Setting the Fermi velocity of AlNiCu (P3m1) by adjusting the biaxial strain in the (10-10) plane

I ask at which biaxial strain in the (10-10) plane the Fermi velocity of AlNiCu (P3m1) reaches 5.08 ×10⁵ m/s, within 0.02 ×10⁵ m/s, and answer this with PBEsol calculations in VASP 6.6.1. Only the settings 0, +1.2, +2.4 and +3.6 % could be computed, so the answer has to be chosen from among them.

I start at 0 % and obtain 5.25 ×10⁵ m/s. I began at an extreme of the setting range and obtained a value above the target. That left settings on one side only, and I continued with +1.2 %, which yielded 5.21 ×10⁵ m/s. The last step went in the right direction but not far enough, so I continue to +2.4 %. This gives 5.12 ×10⁵ m/s. The last step helped but did not go far enough. A run further on, at +3.6 %, yields 5.01 ×10⁵ m/s. The search ended without a match. Between the adjacent settings +2.4 % and +3.6 %, the result passes through 5.08 ×10⁵ m/s, but neither run falls within the tolerance. Of the two, +2.4 % comes closest with 5.12 ×10⁵ m/s. Interpolating linearly, I estimate that the target corresponds to about +2.8 %.